The target is a minimum direct gap of 4.03 eV ± 0.01 eV for GaAlN2 (P3m1). The required biaxial strain in the (0001) plane is found from HSE06@PBE runs in GPAW. All crystal structures had been relaxed with PBEsol prior to these calculations. Calculations are available only at -1, -0.5, 0, +0.5 and +1 %.

Starting at +0.5 % gives 4.06 eV. Since the result is too high and a single run fixes no direction, +1 % is tried next and gives 4.03 eV. This meets the target of 4.03 eV within tolerance, ending the search after two runs.